# Selecting a crystal with a prescribed elastic constant C12 from crystals of space group Fm-3m

To find an elastic constant C12 of 61.4 GPa within 3.0 GPa among 9 crystals of space group Fm-3m, the candidates are calculated one by one with SevenNet-0 in SevenNet. Earlier calculations provide the volume per atom for all candidates. These values are collected below.

| candidate | volume per atom (Å³) |
|---|---|
| CaNb2O6 | 14.144 |
| K2LiAlF6 | 12.697 |
| TiSnPb2O6 | 13.270 |
| Ba2TlReO6 | 17.582 |
| BaTi2SnO6 | 12.725 |
| Na2NbSbO6 | 12.677 |
| SrTi2SnO6 | 12.291 |
| K2TeBrF6 | 23.704 |
| CaTi2SnO6 | 12.050 |

For crystals of space group Fm-3m, earlier results indicate that the volume per atom and the elastic constant C12 mostly move in opposite directions: a larger volume per atom tends to accompany a smaller value of elastic constant C12. The choice of candidates follows this.

Starting with K2LiAlF6, the elastic constant C12 is found to be 40.9 GPa. Because the result is too low, SrTi2SnO6 is calculated next. Its volume per atom of 12.291 Å³ is smaller, and it yields 108.1 GPa. To bring the value down, the next candidate is Na2NbSbO6, with a larger volume per atom of 12.677 Å³. Its result is 69.7 GPa. Taken together with the rule that guided the search, the results so far place the volume per atom of the wanted crystal between 12.677 Å³ and 12.697 Å³. None of the untried candidates has a volume per atom in that interval, so the search ends here after three runs. The closest result was that of Na2NbSbO6, at 69.7 GPa.